At which biaxial strain in the (100) plane does the mean nearest-neighbour distance of CuRh2Se4 (spinel) come to 2.4027 Å, within 0.0010 Å? Calculations with r2SCAN in VASP 6.6.1 answer this. Runs can only be set up at the following settings: -2.25, -1.5, -0.75 and 0 %.

At 0 %, the first run gives 2.4198 Å. So far the result is too high, and it is known that stretching a crystal usually moves its atoms apart. The search therefore continues with -0.75 % and obtains 2.4129 Å. Further along the same way, at -1.5 %, the result is 2.4061 Å. The last step went the right way but not far enough, so the next run is at -2.25 %. It gives 2.3994 Å. No setting meets the tolerance. The target of 2.4027 Å lies between the results for -2.25 % and -1.5 %, two neighbouring settings, but neither is close enough. The closer one is -2.25 %, with 2.3994 Å. A straight line between the two results reaches 2.4027 Å at about -1.88 %.